# Density of Ba3Al2Si2 (Immm) as a function of biaxial strain in the (010) plane

Here the density of Ba3Al2Si2 (Immm) should come out at 3.847 g/cm³, within 0.008 g/cm³. The unknown is the biaxial strain in the (010) plane. We search for it with PBE+D3 runs in CP2K 2026.2. Calculations can be run at 0, +1, +2 and +3 %, and at no other setting.

The first run is at 0 %. It gives 4.015 g/cm³. The current value is too high. It is known that stretching a crystal usually lowers its density. This points towards +1 %, which gives 3.958 g/cm³. From the last two runs, a linear estimate gives roughly +2.9 %. The closest setting we can use is +3 %. There the value is 3.847 g/cm³. That is close enough to 3.847 g/cm³. The search stops after three runs.